We seek the biaxial strain in the (001) plane at which the maximum zone-centre phonon frequency without LO shift of TaAs (I4_1md) equals 263 cm⁻¹ to within 1 cm⁻¹. The calculations use PBE as implemented in CP2K. Runs are limited to -2.25, -1.5, -0.75 and 0 %, and no intermediate settings are available.

The first run, at 0 %, gives 251 cm⁻¹. A value that is too low at the outermost setting leaves only one direction for the search. The next run therefore used −0.75 %, and the value obtained was 252 cm⁻¹.

This step went the right way without reaching the target. Continuing in the same direction to −1.5 % gives 258 cm⁻¹. A straight line through the last two runs reaches the target at about −2.12 %. The nearest available setting is −2.25 %, which gives 263 cm⁻¹. With this, the target of 263 cm⁻¹ is met within the tolerance, and the search stops here.

For reference, every run discussed so far is summarised below, in the order in which it was made.

```
strain (%)  max. phonon at Γ, no LO shift (cm⁻¹)
0                                            251
−0.75                                        252
−1.5                                         258
−2.25                                        263
```